We look for a crystal with a minimum direct gap of 2.5 eV, give or take 0.1 eV, among 10 crystals that contain boron. The minimum direct gap is computed for one candidate after another, with PBE+D3(BJ) in GPAW. Below is the formation energy of each candidate, as found in earlier calculations.

```
candidate        formation energy (eV/atom)
MgB2Br8 (P-3m1)                       −0.76
B4PN3 (P-6m2)                         −0.22
AlB2N3 (Cm)                           −0.86
AlBN2 (R3)                            −0.87
AlB7P2N6 (Cm)                         −0.47
B2SbP (P3m1)                           0.11
B4PN3 (Pmm2)                          −0.49
AlBP2 (Amm2)                           0.21
B2AsN (Cmm2)                           0.13
AlB7N8 (Amm2)                         −1.06
```

Earlier results for crystals that contain boron show that those with a higher formation energy mostly have a smaller minimum direct gap, which helps choose where to look next. The search begins with B4PN3 (Pmm2). Its minimum direct gap is 1.2 eV. Too low a value calls for a lower formation energy. The candidate AlB7N8, with −1.06 eV/atom, is calculated next and gives 2.8 eV. From a straight line through the last two results, the target lies at a formation energy of about −0.95 eV/atom. The best match left is AlBN2, with −0.87 eV/atom, and it gives 2.1 eV. The search stops here without a match. Going by the results so far and the rule that guided the search, the crystal we are after should have a formation energy between −1.06 eV/atom and −0.87 eV/atom, but none of the candidates not yet tried falls in that range. The closest result came from AlB7N8, at 2.8 eV. This took three runs in total.